# Which pressure gives the target shortest interatomic distance for CsPbBr3 (cubic perovskite)

The question was at which pressure the shortest interatomic distance of CsPbBr3 (cubic perovskite) reached 2.43 Å, within 0.03 Å. I answered it with calculations using PBEsol in the unnamed plane-wave code. The set of settings open to calculation was -2, -1, 0, 3, 7, 15, 30, 50 and 75 GPa, and nothing else.

The starting point was 0 GPa, and the run there gave 2.94 Å. Since pressure usually brings the atoms closer together and the current value was too high, the next run went to 15 GPa. That run gave 2.63 Å. A straight line through the last two runs reached the target at about 24.7 GPa. The nearest available setting was 30 GPa, which gave 2.51 Å. That moved in the right direction but fell short, so I went further, to 50 GPa, which gave 2.41 Å. With that run inside the tolerance, the search was complete after four runs.